This section follows a search for the biaxial strain in the (110) plane that gives GaN (zinc blende) a density of 5.686 g/cm³, within 0.020 g/cm³, the density being calculated with PBE in CP2K. The search is confined to the settings -2.4, -1.2, 0, +1.2 and +2.4 %, since these are the only ones at which a run can be made.

Starting at 0 %, one obtains 5.848 g/cm³. It is known that stretching a crystal usually lowers its density. With the current value too high, this fixes the side on which the search must continue, and the run with +2.4 % returned 5.641 g/cm³.

Since the target falls between the values found at 0 % and +2.4 %, we try +1.2 %, which lies between them, and obtain 5.745 g/cm³. No available setting gives a result within the tolerance. The target 5.686 g/cm³ falls between the results for the neighbouring settings +1.2 % and +2.4 %, yet both remain too far from it. Of these, +2.4 % comes closest, at 5.641 g/cm³. Interpolating linearly between them, the target would be reached near +1.9 %.